# Notes on strain along [0001] under uniaxial stress and the target band gap of SrSb2O6 (P-31m)

Question: at which strain along [0001] under uniaxial stress does the band gap of SrSb2O6 (P-31m) reach 2.349 eV, within 0.006 eV? Calculations with PBE+D3(BJ) in CP2K are used to find out. We can set up runs at -3, -2, -1 and 0 % and at no other setting.

First run at 0 %: 2.391 eV. With the first run at the end of the range and the result too high, the search can only go one way. -1 % comes next and gives 2.362 eV. Moving further in the same direction, to -2 %, gives 2.331 eV. Neighbouring settings -2 % and -1 % bracket 2.349 eV, and neither result is within the tolerance. So no setting is found. -1 % comes closest with 2.362 eV. Interpolating linearly gives about -1.4 % for the target.